Searching crystals of space group R3m for a target minimum direct gap

We searched 8 crystals of space group R3m for a minimum direct gap of 0.7 eV (tolerance 0.1 eV), calculating one candidate after another with RPBE in SIESTA.

For all candidates the mean atomic mass is already available:

| candidate | mean atomic mass (u) |
|---|---|
| Mg2TeS | 52.07 |
| GaAlP2 | 39.66 |
| GaAlAs2 | 61.64 |
| GaAlN2 | 31.18 |
| Al6InSb7 | 80.65 |
| Cd6HgTe7 | 126.30 |
| GeSiC2 | 31.18 |
| Al5As3P2 | 42.16 |

Going by earlier results for crystals of space group R3m, candidates with a higher mean atomic mass should mostly have a smaller minimum direct gap, so the choice is made on that basis.

For GaAlP2, the first candidate, the minimum direct gap is 1.8 eV.

Above the target, hence a higher mean atomic mass: Al6InSb7, with 80.65 u, gives 0.7 eV.

The search ends with Al6InSb7, which gives 0.7 eV, after two runs in all.